The mean nearest-neighbour distance of PtSnTe4 (single layer) as a function of biaxial strain in its plane: locating the target

For PtSnTe4 (single layer), we are looking for the biaxial strain in its plane that gives a mean nearest-neighbour distance of 2.8070 Å within 0.0020 Å. Each run is an RPBE calculation in GPAW 26.7.0. For now, the set of settings we can run is limited to 0, +1.2, +2.4 and +3.6 %.

At +2.4 %, the starting point, the result is 2.7973 Å. Our current value is too low, and stretching a crystal usually moves its atoms apart. That tells us which side to search, so the next setting was +3.6 %, giving 2.8083 Å. This is close enough to the target of 2.8070 Å, and we stop after two runs. For exactly 2.8070 Å, interpolation between the runs gives a setting of about +3.46 %.